Question: what strain along [001] under uniaxial stress gives SiGe (zinc blende) a band gap of 0.63 eV, within 0.01 eV? The runs below use r2SCAN as implemented in the unnamed code. The settings I can compute are limited to 0, +1.2, +2.4 and +3.6 %.

I start at 0 % and obtain 0.77 eV.

My first run used the setting at one end of the range, and its result came out too high. That leaves only settings on one side, so I ran +2.4 % next, which gives 0.62 eV.

The value is close enough to 0.63 eV, so I end the search after two runs.